### Search over biaxial strain in the (11-20) plane for the target volume per atom of Zn2SiSnO6 (R3)

For Zn2SiSnO6 (R3), the biaxial strain in the (11-20) plane is varied until the volume per atom equals 10.229 Å³ within 0.020 Å³. Each run is a PBEsol calculation in VASP 6.6.1. The accessible settings are limited to 0, +1, +2 and +3 %.

Starting at 0 %, the calculation gives 9.871 Å³. Status: too low. Because stretching a crystal usually gives it more volume, the search moves to +1 %, which yields 9.990 Å³. From a straight line through the two latest results, the target falls at roughly +3.0 %. The closest available setting is +3 %. It yields 10.229 Å³. The result meets the target of 10.229 Å³ within tolerance. The search ends after three runs.

All runs described above are listed below in the order in which they were made.

| strain (%) | volume per atom (Å³) |
|---|---|
| 0 | 9.871 |
| 1 | 9.990 |
| 3 | 10.229 |